# Finding the biaxial strain in the (11-20) plane that gives Mg2PBr (R3m) a target minimum direct gap

This workflow looks for the biaxial strain in the (11-20) plane that brings the minimum direct gap of Mg2PBr (R3m) to 0.298 eV, with a tolerance of 0.007 eV. The calculations use PBE in Quantum ESPRESSO. Calculations are possible at -3, -2, -1 and 0 %. Settings in between these values are not covered.

A first run is made at -2 %. It gives 0.344 eV. The value so far is too high, but one run gives no direction. A second run at 0 % gives 0.447 eV. From the last two runs, a linear estimate puts the target at about -2.9 %. The run is made at -3 %, the nearest available setting, and gives 0.298 eV. The target of 0.298 eV is reached at -3 %, where the result is 0.298 eV.